Tuning the volume per atom of AlN (wurtzite) by share of N replaced by As

This run series determines the share of N replaced by As at which the volume per atom of AlN (wurtzite) reaches 20.3 Å³, within 0.6 Å³. Each run is a PBEsol calculation in VASP. The available settings are limited to 0, 16.7, 66.7, 83.3 and 100 %.

The search starts at 16.7 %. The result is 11.9 Å³. This value is too low. A single run does not show which direction raises it. A second run is therefore made at 0 %. It gives 10.5 Å³. The last step went in the wrong direction. The next run is at 66.7 %, on the other side. It gives 17.6 Å³. The last step went in the right direction but not far enough. The next run goes further, to 83.3 %. It gives 20.1 Å³. The target of 20.3 Å³ is reached within the tolerance. The search stops after four runs.